At which pressure does H2C3S2 (P2_1/c) reach a volume per atom of 11.307 Å³, to within 0.100 Å³? This is settled by r2SCAN+D3(BJ) calculations run in the unnamed plane-wave code. Only 0, 1.5, 3, 4.5 and 6 GPa are available as settings for the runs.

Run 1, at 0 GPa, comes out at 13.553 Å³. Result too high at this point. It is known that pressure lowers the volume per atom. Following that, 3 GPa was tried and gave 11.746 Å³. Right direction, too short a step. Moving on to 4.5 GPa gives 11.268 Å³. Close enough to 11.307 Å³. Done after three runs.